Picking a candidate from crystals of space group P4/mmm with a given density

Out of 13 crystals of space group P4/mmm, the goal is one with a density of 7.57 g/cm³, within 0.20 g/cm³. Candidates are calculated one after another with PBE in VASP.

Here are the candidates with their mean atomic mass, which is known beforehand.

```
candidate  mean atomic mass (u)
LiPdC4                    26.90
SnBr3                     89.61
Si5Cl                     29.31
RbTaAs2                  104.07
LuGaAs2                   98.63
CaOs                     115.15
Ca2TeSe                   71.68
Li2Mo3Sb                  70.58
Cs2Ti                    104.56
LuIn2BrO2                 86.09
LiBi3                    158.47
Zn4SnN                    65.71
Be5Te2                    42.89
```

Looking at earlier results for crystals of space group P4/mmm, the ones with a higher mean atomic mass mostly show a higher density, so the mean atomic mass serves as a guide in the choice.

For LuIn2BrO2, the first one tried, the density is 6.86 g/cm³.

To bring the value up, the next candidate needs a higher mean atomic mass. That is LuGaAs2, with 98.63 u, which gives 7.35 g/cm³.

Drawing a straight line through the last two points, the target sits near a mean atomic mass of 104.26 u. The closest remaining crystal is RbTaAs2, at 104.07 u, which gives 7.57 g/cm³.

So this crystal is the one, found after three runs.